Tuning the mean nearest-neighbour distance of TiAl (WC type) through the pressure

To find the pressure at which TiAl (WC type) attains a mean nearest-neighbour distance of 2.753 Å, within 0.004 Å, we performed a series of AM05 calculations with SIESTA 5.4.2. Since runs are possible only at 0, 4, 8 and 12 GPa, the answer is restricted to these values.

The search started from 0 GPa, which gives a value of 2.838 Å. It is known that pressure usually brings the atoms closer together. As the current result was too high, this pointed to 4 GPa as the next setting, and the run there gave 2.810 Å. The straight line defined by the last two results crosses the target at approximately 12.1 GPa, so the next run was made at 12 GPa, the nearest available setting. It yields 2.754 Å. The result is thus within the tolerance, and the search concluded after three runs in total.